We want to find the strain along [0001] under uniaxial stress at which TaN (WC type) has a density of 14.90 g/cm³, to within 0.03 g/cm³, using r2SCAN in VASP. Runs are only possible at the following settings: 0, +1.5, +3 and +4.5 %.

A first run at 0 % comes out at 14.96 g/cm³. Our current value is too high. Physics points the way here: stretching a crystal usually lowers its density. Following that, we moved to +3 % and obtained 14.67 g/cm³. The target now lies between the results at 0 % and +3 %, so the next run is at +1.5 %, between the two. It gives 14.82 g/cm³. The search ends without a setting that meets the tolerance. The target of 14.90 g/cm³ lies between the results for the neighbouring settings 0 % and +1.5 %, but neither comes close enough. The nearer of the two is 0 %, with 14.96 g/cm³, and a straight line between the two results reaches the target at about +0.6 %.